# The mean nearest-neighbour distance of CdS (wurtzite) as a function of share of Cd replaced by Zn

We want to find the share of Cd replaced by Zn at which the mean nearest-neighbour distance of CdS (wurtzite) comes to 2.395 Å, to within 0.005 Å, and use PBE calculations in SIESTA 5.4.2 for this purpose. The calculations can only be run at the following settings: 0, 16.7, 66.7, 83.3 and 100 %.

A first calculation at 100 % yields 2.372 Å. Since the first run, made at the end of the range, gave a value that was too low, every setting that could raise it lies on the same side. We take 66.7 % next and find 2.408 Å. A straight line through the last two runs reaches the target at about 79 %. The nearest setting available is 83.3 %, which gives 2.385 Å. At this point the target of 2.395 Å is bracketed by the neighbouring settings 66.7 % and 83.3 %, yet both results still miss the tolerance. The closest result belongs to 83.3 %, namely 2.385 Å. If we join the two results by a straight line, it crosses the target at about 76 %.